### Tuning the minimum direct gap of MgTe (wurtzite) by thickness of a film with (10-10) faces

At which thickness of a film with (10-10) faces does the minimum direct gap of MgTe (wurtzite) reach 2.69 eV, within 0.01 eV? Calculations with PBE in SIESTA 5.4.2 answer this. The structures entering these calculations are those obtained earlier by relaxation with PBEsol. Calculations can be done at 4, 7.9, 11.9 and 15.8 Å and at no other setting.

The first run, at 11.9 Å, gives 2.66 eV. With the value too low and the direction unknown after one run, the next run is at 4 Å. It yields 3.16 eV. The target is bracketed by the runs at 4 Å and 11.9 Å. A run at 7.9 Å, in between, gives 2.68 eV. This is within the tolerance, and the search ends.